Selecting from crystals that contain oxygen for a required mean nearest-neighbour distance

We look for a crystal with a mean nearest-neighbour distance of 1.84 Å, give or take 0.01 Å, among 9 crystals that contain oxygen. Each candidate is calculated in turn with revTPSS in VASP.

Each candidate's mean atomic mass is already available and is shown in the table.

\begin{tabular}{lrr}
\hline
candidate & structure & mean atomic mass (u) \\
\hline
ZrTiSn2O6 & P4mm & 47.3 \\
YTaO4 & P-4m2 & 55.6 \\
BaTi2PbO6 & Amm2 & 53.6 \\
K2TaNbO6 & Fm-3m & 44.8 \\
TiSiO4 & Pmmm & 23.3 \\
Sr2ZnTeO6 & Fm-3m & 46.4 \\
ZrHf3O8 & P-42m & 62.9 \\
Li2TaAsO6 & R-3 & 36.6 \\
La2O3 & P-3m1 & 65.2 \\
\hline
\end{tabular}

Among crystals that contain oxygen, a higher mean atomic mass mostly goes with a larger mean nearest-neighbour distance, according to earlier results. This guided which candidate to try next.

1. Our first candidate, ZrTiSn2O6, gives a mean nearest-neighbour distance of 2.04 Å.
2. Since the value is too high, the next choice is Li2TaAsO6, with a lower mean atomic mass of 36.6 u. Its result is 1.89 Å.
3. Too high, so we move to a lower mean atomic mass. The candidate TiSiO4 has 23.3 u and gives 1.84 Å.

That matches the target of 1.84 Å, and the search stops after three runs.